The question is which pressure brings the density of MoSnTe4 (P2_1/m) to 7.95 g/cm³ within 0.03 g/cm³. It is answered by runs with PBE+D3(BJ) in the unnamed code. The available settings are limited to 0, 1, 2, 3 and 4 GPa.

The first run, at 0 GPa, gives 7.48 g/cm³.
So far the value is too low. It is known that pressure raises the density. This points to 1 GPa as the next setting. The result is 7.64 g/cm³.
A linear estimate from the last two runs puts the target at about 2.9 GPa. The closest setting on offer is 3 GPa. It gives 7.93 g/cm³.
This is within the tolerance of the target. The search ends with three runs in total.